You wanted to know which of the 11 films with (11-20) faces has an ionisation energy of 4.842 eV, within 0.070 eV. Since the ionisation energy has to be calculated for one candidate at a time, I ran them one after another with PBEsol in the unnamed plane-wave code.

The table below lists the band gap of each candidate, taken from earlier calculations.

```
candidate           crystal structure                    film  band gap (eV)
GaIn2Sb3(11-20)                  P3m1                   4.5 Å            1.0
GeSn(11-20)                      P3m1         4.3 Å, H-capped            1.5
Mg2Zn2TeSe3(11-20)                  –  8 Å, Te at the surface            2.2
CaCu2S2(11-20)                  P-3m1                   7.7 Å            1.3
Al3GaP2N2(11-20)                 P3m1                   5.2 Å            1.3
Ge3TeSeS(11-20)                  P3m1                   4.0 Å            1.0
GaInSb2(11-20)                    R3m                   6.7 Å            0.0
BaHfAs2(11-20)                   R-3m                   8.0 Å            0.2
Al4PN3(11-20)                    P3m1                   6.5 Å            1.4
GaAlP2(11-20)                     R3m                   5.8 Å            0.4
ZnS(11-20)                        R3m                   5.7 Å            2.7
```

In earlier results for films with (11-20) faces, the ones with a larger band gap mostly have a higher ionisation energy too, so I picked candidates with that in mind.

For BaHfAs2(11-20), the first one I calculated, the result was 3.427 eV.

Since the result was below the target, I moved to GeSn(11-20), with a larger band gap of 1.5 eV, and got 4.918 eV.

A straight line through the last two results puts the target at a band gap of about 1.4 eV. Of the crystals left, Al4PN3(11-20) comes nearest, at 1.4 eV, and it gave 4.912 eV.

This is therefore the crystal the search was meant to find, reached after three runs.